Calculations with N12 in VASP are used to find out which biaxial strain in the (001) plane brings the density of SrSnO3 (I4/mcm) to 6.31 g/cm³, to within 0.03 g/cm³. Calculations can only be carried out at the following settings: -3, -1.5, 0, +1.5 and +3 %.

Starting at 0 %, the calculated value is 6.44 g/cm³. At this stage the value is too high. Since stretching a crystal usually lowers its density, the search moved to +1.5 %, and the calculation there gave 6.31 g/cm³. With this value inside the tolerance, the search is finished.